Finding a crystal among copper-doped crystals that contain selenium that has the wanted substitution energy

Which of these 12 copper-doped crystals that contain selenium has a substitution energy of 0.5 eV, within 0.1 eV? The substitution energy is calculated with PBEsol in VASP, one candidate at a time.

Earlier calculations give the distance to the site's neighbours of each candidate, listed below.

```
candidate   crystal structure                      defect  mean distance to neighbours (Å)
MgSc2Se4             I4_1/amd  Cu-doped, cell of 28 atoms                             2.41
Zn2CdSe3                 P3m1  Cu-doped, cell of 24 atoms                             2.41
Hg2TeSe                   R3m  Cu-doped, cell of 28 atoms                             2.46
MgHgTeSe                  R3m  Cu-doped, cell of 28 atoms                             2.46
Zn5HgSe3S3               P3m1  Cu-doped, cell of 36 atoms                             2.37
ZnSe              zinc blende  Cu-doped, cell of 32 atoms                             2.38
ZnCdTeSe                  R3m  Cu-doped, cell of 28 atoms                             2.45
Cd2SeS                   P3m1  Cu-doped, cell of 36 atoms                             2.37
PdSe2                    Pa-3  Cu-doped, cell of 24 atoms                             2.55
MgZn3SeS3                 R3m  Cu-doped, cell of 32 atoms                             2.30
Mg2HgTe2Se              I-4m2  Cu-doped, cell of 30 atoms                             2.55
Mg3Se2S                  Imm2  Cu-doped, cell of 30 atoms                             2.38
```

The choice is guided by earlier results for copper-doped crystals that contain selenium, where the substitution energy is mostly lower when the distance to the site's neighbours is larger.

1. Starting with Cu-doped Cd2SeS, we get 1.4 eV.
2. That is too high, so next comes a crystal with a larger distance to the site's neighbours: Cu-doped ZnCdTeSe, at 2.45 Å. It gives 1.3 eV.
3. The result is above the target, so the next candidate should have a larger distance to the site's neighbours. Cu-doped PdSe2, with 2.55 Å, comes out at 0.5 eV.

This crystal is the one we were after, and the search ends.